Searching crystals of two elements for a target effective electron mass

Among 9 crystals of two elements, which one has an effective electron mass of 0.17 mₑ, to within 0.01 mₑ? Each candidate is calculated in turn with PBE+D3, using CP2K 2026.2. Structural relaxation was done beforehand, with PBEsol. For each candidate the band gap is known from earlier work, and the values are shown below.

| candidate | band gap (eV) |
|---|---|
| BP (wurtzite) | 1.0 |
| AlN (wurtzite) | 4.1 |
| Ga2S3 (R-3c) | 0.6 |
| SnO2 (rutile) | 0.9 |
| LuF3 (P-3c1) | 8.2 |
| Ga2O3 (R-3c) | 2.7 |
| GaN (wurtzite) | 1.9 |
| GeC (R-3m) | 0.5 |
| InP (zinc blende) | 0.6 |

Earlier results for crystals of two elements show that those with a larger band gap mostly have a larger effective electron mass, and we use this to guide the choice.

The first candidate is Ga2S3, whose effective electron mass comes out at 0.08 mₑ.

The value lies below the target, and the next choice is therefore GaN, with a larger band gap of 1.9 eV. Its result is 0.17 mₑ.

The target of 0.17 mₑ is met within the tolerance, so this is the crystal we wanted.